Choosing the thickness of a film with (100) faces that gives Na2MgCl4 (Pbam) a wanted ionisation energy

At which thickness of a film with (100) faces does the ionisation energy of Na2MgCl4 (Pbam) come to 6.494 eV, within 0.005 eV? This is answered with calculations in SIESTA 5.4.2, using PBEsol+D3. The geometries come from an earlier relaxation with PBEsol, a separate method. Calculations are available only at 6.9, 10.3, 13.7 and 17.2 Å.

A first calculation at 13.7 Å yields 6.480 eV. The result is below the target. A single run gives no direction. So a second run follows at 17.2 Å, and it gives 6.465 eV. The value moved away from the target. We therefore try 10.3 Å, in the opposite direction. This gives 6.492 eV. This is within the tolerance of the target. The search stops here.